The goal is the biaxial strain in its plane at which PtS2 (single layer) has a minimum direct gap of 2.1 eV, to within 0.1 eV. Each run uses HSE06@PBE in GPAW. Before these calculations, each structure was relaxed with PBE. The available settings are 0, +1.2, +2.4 and +4.8 %. No others can be computed.

We start at +2.4 % and get 2.4 eV.

That is too high. One run does not show which way to go, so we try 0 %. This gives 2.7 eV.

The linear estimate from the last two runs is about +4.8 %. We take +4.8 %, the nearest available, and obtain 2.1 eV.

This meets the target, 2.1 eV, within the tolerance. The search took three runs.